The maximum zone-centre phonon frequency without LO shift of 9 crystals that contain beryllium is calculated one candidate at a time, with PBE in the unnamed code, until one reaches 517 cm⁻¹ within 10 cm⁻¹.

Values of the bulk modulus, taken from earlier calculations, are listed for all candidates.

```
candidate     structure  bulk modulus (GPa)
Be12Pt           I4/mmm               133.9
MgBe3O4           I-42m               178.2
Be3HgTe2S2          R3m                59.5
Be3HgSeS3          P3m1                72.5
Zn3Be2Te3Se2        R3m                52.1
YNbBe2Si2         P-3m1               125.4
BaBe3O4           P-62c               132.7
Be3CdTe2S2          R3m                60.2
BeHgS2           P4/mmm                82.6
```

Among crystals that contain beryllium, those with a higher bulk modulus have mostly had a higher maximum zone-centre phonon frequency without LO shift in earlier results, and the search uses this.

For Be3HgSeS3, the first candidate, the maximum zone-centre phonon frequency without LO shift is 617 cm⁻¹.

This is too high, so the next candidate has a lower bulk modulus: Zn3Be2Te3Se2, with 52.1 GPa. It gives 521 cm⁻¹.

This is within the tolerance, and the search stops at this crystal after two runs.